Which biaxial strain in the (0001) plane gives La2Te2S (R-3m) an effective hole mass of 1.49 mₑ, within 0.01 mₑ? Runs with r2SCAN+D4 in VASP are carried out until this is settled. Runs are available at -3, -1.5, 0, +1.5 and +3 % and at no other settings.

Starting at −3 %, the value comes out as 0.63 mₑ. An extreme setting was tried first. Its result falls short of the target, which leaves settings on one side only. Next: −1.5 %, with 0.64 mₑ.

Since the previous step did not go far enough, the search continues at +1.5 %, with the result 1.49 mₑ. This result lies within the tolerance of the target, and the search ends here.

The runs described in this section are listed below in chronological order.

```
strain (%)  hole mass (mₑ)
−3                    0.63
−1.5                  0.64
1.5                   1.49
```